Searching crystals that contain bromine for a target band gap

This section looks for a crystal among 11 crystals that contain bromine whose band gap is 6.153 eV, within 0.200 eV. Candidates are calculated one after another with G0W0@PBE in ABINIT. For the crystal structures, a prior relaxation with r2SCAN was used.

The mean atomic mass is already known for every candidate and is listed below.

\begin{tabular}{lr}
\hline
candidate & mean atomic mass (u) \\
\hline
NaBr (rock salt) & 51.45 \\
RbPbBr3 (cubic perovskite) & 106.48 \\
RbBr (rock salt) & 82.69 \\
Na2IBr (P4/mmm) & 63.20 \\
KBr (rock salt) & 59.50 \\
AgBr (rock salt) & 93.89 \\
PbBrCl (Cmmm) & 107.52 \\
PbBr2 (rutile) & 122.34 \\
CuBr (zinc blende) & 71.72 \\
CaBr2 (rutile) & 66.63 \\
CaBrCl (Cmmm) & 51.81 \\
\hline
\end{tabular}

Guided by earlier results for crystals that contain bromine, the search assumes that a higher mean atomic mass mostly means a smaller band gap.

1. First in line is Na2IBr, with a band gap of 5.933 eV.
2. With the result too low, CaBrCl follows, having a lower mean atomic mass of 51.81 u. It gives 7.722 eV.
3. Drawing a straight line through the last two points, the target lies near a mean atomic mass of 61.80 u. The closest candidate left is KBr, at 59.50 u, with a result of 6.910 eV.

The search closes here with no crystal found, after three runs. Expected range for mean atomic mass, from the results and the search rule: 59.50 u to 63.20 u. No candidate that is still untried lies within it. Closest result: 5.933 eV, for Na2IBr.